A search among films with (100) faces for a given electron affinity

To find a crystal among 9 films with (100) faces whose electron affinity equals 4.1 eV within 0.1 eV, we calculated the electron affinity candidate by candidate using HSE06@PBE in GPAW. The crystal structures used in these calculations had been relaxed beforehand with PBEsol. For each candidate, the band gap obtained in earlier calculations is given in the table below.

| candidate | crystal structure | film | band gap (eV) |
|---|---|---|---|
| AlGaInN3(100) | P2_1 | 9.8 Å | 2.570 |
| AlGa4N5(100) | I-4 | 10.6 Å | 0.595 |
| Al2InAsP2(100) | Imm2 | 6.0 Å | 1.119 |
| Nb2O5(100) | C2/m | 19.3 Å | 3.267 |
| PbClF(100) | P4/nmm | 4.1 Å | 4.843 |
| Bi2Se3(100) | Pnma | 11.7 Å | 1.487 |
| ZnO(100) | P4_2/mnm | 5.5 Å | 3.230 |
| MgCd2Se3(100) | I-4m2 | 10.7 Å | 2.455 |
| Ta2O5(100) | Pmmn | 3.8 Å | 4.827 |

Since earlier results for films with (100) faces show that a smaller electron affinity is mostly found where the band gap is larger, the search was directed accordingly. We began with MgCd2Se3(100), for which the calculation yields 3.9 eV. As the value lies below the target, the search continued with Bi2Se3(100), which has a smaller band gap of 1.487 eV and gives 4.1 eV. With agreement within the tolerance, this crystal is the one sought, found after two runs.